Target: a formation energy of -1.527 eV/atom, within 0.050 eV/atom. Candidates: 13 crystals that contain magnesium. Method: SevenNet-0 in SevenNet, one calculation per candidate. For every candidate, earlier calculations provide the volume per atom, listed below.

```
candidate             volume per atom (Å³)
MgZnGe2O6 (R3)                       10.22
Mg2ZnCd3Se2S4 (P3m1)                 25.40
MgSnTeSe (Ima2)                      29.08
Mg5Se2S3 (Cm)                        24.60
MgHgTeSe (P3m1)                      32.36
Sr2MgSb2 (Cmc2_1)                    34.66
MgZn2CdO4 (P-42m)                    13.47
MgZnCd2O4 (P-4m2)                    14.56
Mg3ZnS3O (Amm2)                      17.10
MgZn3O4 (P3m1)                       12.36
MgCd3S4 (P2_1/m)                     20.12
Ba2MgS3 (P-6)                        38.89
KMg3ZnAsO3 (Amm2)                    18.62
```

For crystals that contain magnesium, earlier data suggest the volume per atom and the formation energy mostly rise together: a larger volume per atom usually means a higher formation energy. This steers the search. We start with Sr2MgSb2. Its formation energy comes out at -0.921 eV/atom. The result is above the target. Moving to a smaller volume per atom, we try MgCd3S4 (20.12 Å³), which gives -0.725 eV/atom. Here the rule of thumb fails: MgCd3S4 lands further from the target. Volume per atom is clearly only part of the picture. The search continues. Since the value exceeds the target, we move to a smaller volume per atom and take MgZnGe2O6, whose volume per atom is 10.22 Å³. The result is -1.880 eV/atom. Joining the last two results with a straight line suggests a volume per atom near 13.25 Å³. Among those left, MgZn2CdO4 is nearest with 13.47 Å³. It comes out at -1.632 eV/atom. A linear estimate from the last two results points to a volume per atom of about 14.85 Å³. The closest remaining candidate is MgZnCd2O4 (14.56 Å³), which gives -1.526 eV/atom. This is the crystal we were looking for, found after five runs.